Worked exercise: finding the biaxial strain in the (0001) plane that gives WMoSe4 (P-3m1) a chosen minimum direct gap

The minimum direct gap of WMoSe4 (P-3m1) depends on the biaxial strain in the (0001) plane. We look for the biaxial strain in the (0001) plane at which it equals 1.42 eV, within 0.02 eV. All runs use optB88-vdW in CP2K. Before these calculations, all structures had been relaxed with rev-vdW-DF2. The allowed settings are -1.5, 0, +1.5 and +3 %, and no others.

Start with a run at +1.5 %. This gives 1.11 eV. We are below the target. To find the direction, we make a second run at 0 %. It yields 1.25 eV. A straight line through the last two runs reaches the target at about -1.8 %. The nearest available setting is -1.5 %. It gives 1.41 eV. This is within the tolerance. The search ends here.